The search covers 13 crystals that contain oxygen, of which one with a minimum direct gap of 2.18 eV, to within 0.10 eV, is required. Each candidate is calculated individually with TPSS in VASP 6.6.1. Prior to these calculations, all structures were relaxed with PBEsol. The following table lists the candidates together with their known mean atomic mass.

```
candidate          mean atomic mass (u)
Mg2SiO4 (spinel)                     20
KLaTi2O6 (P4/mmm)                    37
Ce2TiO6 (P-3m1)                      47
ZrHfO4 (I4_1/a)                      56
Ce2HfO6 (P-3m1)                      62
SnO2 (P3_221)                        50
Li6NbAsO8 (P2)                       21
Li2TaNbO6 (R3)                       38
Na2HgO2 (I4/mmm)                     56
BAsO4 (I-4)                          25
Ba2SrTi3O9 (Amm2)                    43
ZrTiPb2O6 (Amm2)                     65
YAl3O6 (R3)                          27
```

In earlier results for crystals that contain oxygen, the mean atomic mass and the minimum direct gap mostly move in opposite directions, those with a higher mean atomic mass having a smaller minimum direct gap. This serves as a guide to the choice.

1. The first candidate is Ce2TiO6, for which the minimum direct gap comes out as 1.21 eV.
2. Being too low, this value points to a crystal with a lower mean atomic mass. KLaTi2O6, with 37 u, is calculated next and gives 2.15 eV.

The result matches the target of 2.18 eV, so this crystal is the one sought.